The question here is which of 14 crystals of space group Pm has an effective electron mass of 0.9 mₑ, within 0.1 mₑ. The effective electron mass was calculated with PBEsol in GPAW, for one candidate at a time.

Below, the candidates are listed together with their band gap from earlier calculations.

| candidate | band gap (eV) |
|---|---|
| Mg3Cd5O8 | 0.539 |
| Si5SnN8 | 2.965 |
| CsRb3Ba4I12 | 3.561 |
| Mg3Zn5Cd2Te10 | 1.125 |
| Al3InAs3P | 1.029 |
| Zn2Pb2TeSe3 | 0.610 |
| Ge2SeSO6 | 2.566 |
| Zn4SeS3 | 1.763 |
| Y2Al3B3N8 | 1.287 |
| ZnAl2SiN4 | 2.394 |
| Si11Ge5 | 0.337 |
| MgCdSn2O4 | 0.769 |
| Cd3HgSeS3 | 0.377 |
| ZnGeO2 | 1.661 |

For crystals of space group Pm, earlier results indicate that the effective electron mass is mostly larger where the band gap is larger. The choice of candidates follows this trend.

For the first candidate, Mg3Cd5O8, the calculation yields an effective electron mass of 0.2 mₑ. Too low a value calls for a larger band gap. The next candidate is Si5SnN8, at 2.965 eV, and it gives 0.5 mₑ. This is too low, so the next candidate should have a larger band gap. We chose CsRb3Ba4I12, with a band gap of 3.561 eV, which gives 1.0 mₑ. This crystal therefore meets the requirement, and no further candidates need to be calculated.